We want the share of Ge replaced by C at which Si5Ge6Sn (Pm) has a Poisson's ratio of 0.24. A deviation of up to 0.01 is acceptable. The calculations use PET-MAD-S 1.6 in UPET 0.3.1. Only the settings 16.7, 66.7, 83.3 and 100 % are open to us.

At 16.7 %, the first run yields 0.26. The first run used an extreme setting. Its value is too high. Only settings on one side remain. The next run uses 66.7 %. It gives 0.24. The result is close enough to 0.24. The search is complete after two runs.